Matching a required work function within films with (0001) faces

There are 11 films with (0001) faces to choose from, and the goal is a work function of 4.17 eV within 0.07 eV. Candidates are calculated in turn with PBE in GPAW.

The table lists the mean nearest-neighbour distance for each candidate, as obtained in earlier calculations.

```
candidate       crystal structure                     film  mean nearest-neighbour distance (Å)
NbSi2(0001)                P6_422                   13.2 Å                                2.584
Re(0001)                 P6_3/mmc                   15.7 Å                                2.695
Lu(0001)                      hcp                    5.5 Å                                3.298
Ti3Se4(0001)               P6_3/m                    3.6 Å                                2.465
TaSi2(0001)                     –   9 Å, Ta at the surface                                2.602
Pd(0001)                      hcp                   13.7 Å                                2.765
Rb(0001)                        –   8 Å, Rb at the surface                                4.675
WSi2(0001)                 P6_222                   13.3 Å                                2.514
Sn2Pb3(0001)                    –  15 Å, Sn at the surface                                3.380
TaNb2Si6(0001)                  –  13 Å, Ta at the surface                                2.599
Al(0001)                 P6_3/mmc                   16.5 Å                                2.842
```

Among films with (0001) faces, a larger mean nearest-neighbour distance has mostly gone with a smaller work function in earlier results, so the next candidate is chosen accordingly.

Starting with WSi2(0001), the calculated work function is 4.28 eV. To bring the value down, the next candidate has a larger mean nearest-neighbour distance: TaSi2(0001) (2.602 Å). The result is 4.22 eV. That result is within the tolerance of the target, so this is the crystal the search was after.